At which pressure does the change in volume per atom of AlGa3P4 (R3m) reach -2.8 %, within 0.3 %? Calculations with PET-OMat-S in UPET 0.3.1 can answer this. Runs were possible at a fixed set of settings only. These were 1.5, 3, 4.5 and 6 GPa.

At 1.5 GPa, the calculation gives -1.9 %.

A value that is too high at an end of the range leaves just one direction to go. So the search moves to 4.5 GPa. This run gives -5.1 %.

A straight line through the last two runs hits the target at about 2.3 GPa. The nearest available setting is 3 GPa. It gives -3.5 %.

The best the search can offer is 3 GPa, with -3.5 %. It is not within the tolerance. The target of -2.8 % lies between the results for the neighbouring settings 1.5 GPa and 3 GPa. On a straight line between those results, it would be reached at about 2.3 GPa.

All of these runs are collected in the table below. They appear in the order they were made.

```json
[
  {"pressure (GPa)": 1.5, "change in volume (%)": -1.9},
  {"pressure (GPa)": 4.5, "change in volume (%)": -5.1},
  {"pressure (GPa)": 3, "change in volume (%)": -3.5}
]
```